# Finding the strain along [100] under uniaxial stress at which MgVO2 (C2/m) reaches a target band gap

For MgVO2 (C2/m), the strain along [100] under uniaxial stress is sought at which the band gap comes to 2.75 eV, with a tolerance of 0.01 eV. Each run is an HSE06 calculation in the unnamed plane-wave code. Calculations are available only at -1, 0, +1 and +2 %.

At -1 %, the starting point, the value is 2.93 eV. A value that is too high at the extreme setting of the range leaves only one direction open. The search continued with +1 % and obtained 2.78 eV. Moving further in the same direction, to +2 %, gives 2.71 eV. The neighbouring settings +1 % and +2 % give results on either side of 2.75 eV, both outside the tolerance. No setting in the search satisfies it. The best available is +1 %, with 2.78 eV, while a linear estimate puts the target at about +1.4 %.